Calculations with UPET 0.3.1, using PET-MAD-S 1.6, are performed candidate by candidate in order to find which of 11 crystals of space group Imm2 has a maximum zone-centre phonon frequency without LO shift of 208.46 cm⁻¹, within 20.00 cm⁻¹. The table below lists the bulk modulus of each candidate, taken from calculations carried out previously.

```json
[
  {"candidate": "SrLaBi", "bulk modulus (GPa)": 38.81},
  {"candidate": "Ga5As4P", "bulk modulus (GPa)": 65.14},
  {"candidate": "Al2Ga2InAs5", "bulk modulus (GPa)": 63.53},
  {"candidate": "Al6BAs6P", "bulk modulus (GPa)": 74.69},
  {"candidate": "Ti2NbCN2", "bulk modulus (GPa)": 259.04},
  {"candidate": "Al5As4P", "bulk modulus (GPa)": 69.92},
  {"candidate": "GeSn5C4", "bulk modulus (GPa)": 106.25},
  {"candidate": "In2MoB2", "bulk modulus (GPa)": 103.65},
  {"candidate": "Ta2AsP", "bulk modulus (GPa)": 171.45},
  {"candidate": "ZnCd4Se5", "bulk modulus (GPa)": 50.12},
  {"candidate": "HfMoP2", "bulk modulus (GPa)": 155.54}
]
```

For crystals of space group Imm2, previous results indicate that the maximum zone-centre phonon frequency without LO shift tends to be higher when the bulk modulus is higher. This tendency informs which candidate is tried.

First in line is SrLaBi, with a calculated maximum zone-centre phonon frequency without LO shift of 127.02 cm⁻¹. The value lies below the target, and Ga5As4P, whose bulk modulus of 65.14 GPa is higher, is tried next. The result is 344.00 cm⁻¹. On a linear estimate from the last two results, the target corresponds to a bulk modulus of roughly 48.69 GPa. The closest remaining candidate is ZnCd4Se5, at 50.12 GPa, which yields 208.14 cm⁻¹. This is the crystal that was sought, and the search ends after three runs.